Matching a target elastic constant C13 within a set of crystals that contain scandium

In this exercise, we search 12 crystals that contain scandium for one with an elastic constant C13 of 35.88 GPa, to within 4.00 GPa. Each candidate is calculated separately with MACE-MPA-0 in MACE 0.3.16. The table below lists the mean nearest-neighbour distance for each candidate, taken from earlier calculations.

| candidate | structure | mean nearest-neighbour distance (Å) |
|---|---|---|
| LuScO3 | R-3c | 2.0266 |
| Sc5NiSb3 | P6_3/mcm | 2.8113 |
| Sc2InN3 | P-3m1 | 2.2774 |
| YScV2O6 | P-3m1 | 2.0467 |
| YSc2GaN4 | R-3m | 2.2566 |
| ScTlTeSe | R3m | 2.9508 |
| ScAuSn | P6_3/mmc | 2.8667 |
| YScAl2O6 | P-3m1 | 1.9361 |
| YScAs2 | P4/mmm | 2.8386 |
| ScZnInC2 | P-4m2 | 2.2706 |
| ScNiPtSi2 | I4mm | 2.4300 |
| ScAl2GaO6 | P-3m1 | 1.9208 |

For crystals that contain scandium, a larger mean nearest-neighbour distance mostly goes with a lower elastic constant C13, according to earlier results. This helps us decide which candidate to try.

1. We start with Sc2InN3. Its elastic constant C13 is 83.00 GPa.
2. Since we are above the target, we move to a larger mean nearest-neighbour distance and try Sc5NiSb3, with a mean nearest-neighbour distance of 2.8113 Å. This gives 33.81 GPa.

The result is within the tolerance, and this crystal is the one the search was after.